The exercise asked which of 8 crystals that contain nitrogen had an effective hole mass of 1.131 mₑ, within 0.020 mₑ. The effective hole mass was calculated with LAK in VASP 6.6.1, one candidate at a time. Before these calculations, the crystal structures had been relaxed with r2SCAN+rVV10.

Each candidate's band gap had been calculated earlier. The values were as follows.

| candidate | structure | band gap (eV) |
|---|---|---|
| AlGa2N3 | Fmm2 | 1.914 |
| Al2B4As3N3 | Amm2 | 0.886 |
| ScB2N3 | Fmm2 | 1.373 |
| GaBN2 | Amm2 | 3.312 |
| GaB2N3 | Fmm2 | 3.525 |
| Al2B4P3N3 | Amm2 | 1.132 |
| AlB2N3 | Fmm2 | 3.614 |
| InB2N3 | Fmm2 | 2.677 |

For crystals that contain nitrogen, earlier results indicated that a larger band gap mostly went with a larger effective hole mass. We used this to choose among the candidates. Starting with Al2B4P3N3, we found an effective hole mass of 0.669 mₑ. The last value fell short of the target, so InB2N3, with its larger band gap of 2.677 eV, was calculated next, giving 1.092 mₑ. Since the value was below the target, the search moved to a larger band gap with GaB2N3, at 3.525 eV, which gave 1.122 mₑ. This crystal met the target within the tolerance, and the search ended after three runs.